The aim is to find the strain along [110] under uniaxial stress at which Si (diamond) has a transverse strain of -0.47 % within 0.05 %, using modified Tersoff calculations in LAMMPS 22 Jul 2025. Runs are available only at -2.4, -1.2, +1.2 and +2.4 %.

We begin at +1.2 % and obtain -0.26 %. Because a crystal that is stretched in one direction usually shrinks across it, a value that is too high calls for a move toward +2.4 %. That run gives -0.50 %. This meets the target of -0.47 % within the allowed deviation. No further runs are needed. Between the runs, the interpolated setting for exactly -0.47 % is about +2.25 %.